### Tuning the minimum direct gap of TiSnPb2O6 (I4mm) by biaxial strain in the (001) plane

This memo records a search for the biaxial strain in the (001) plane at which TiSnPb2O6 (I4mm) reaches a minimum direct gap of 2.52 eV, give or take 0.01 eV. All runs use PBEsol in GPAW. I can run the calculation at -1.5, -1, -0.5 and 0 % and at no other setting.

A first calculation at 0 % yields 2.61 eV. The first run was at the end of the setting range, and its value was too high. With only one direction left, I moved to -0.5 %, which gave 2.59 eV. Closer, but still short of the target. Going further, to -1 %, gives 2.56 eV. The straight line through the last two results meets the target at about -1.67 %. At -1.5 %, the closest setting, the result is 2.52 eV. This value is acceptable, and I stopped the search.

Below is a summary of each run mentioned so far, kept in the order they were made.

| strain (%) | minimum direct gap (eV) |
|---|---|
| 0 | 2.61 |
| -0.5 | 2.59 |
| -1 | 2.56 |
| -1.5 | 2.52 |